## The share of Si replaced by C at which Si3Ge4Sn3 (Cm) reaches a chosen formation energy

The task is to find the share of Si replaced by C at which the formation energy of Si3Ge4Sn3 (Cm) reaches 0.07 eV/atom, within 0.02 eV/atom. We answer it with MACE-MPA-0 calculations in MACE 0.3.16. Here the available settings are 0, 33.3, 66.7 and 100 %, and results exist for no others.

The search opens with a run at 100 %, which gives 0.57 eV/atom. We started at one end of the available settings, and the value there is too high. Only the settings on the opposite side can help, so the next run uses 33.3 % and yields 0.26 eV/atom.

We are closer but not yet there, so the next run goes further, to 0 %, and gives 0.08 eV/atom. This is within the tolerance, so the search ends here after three runs.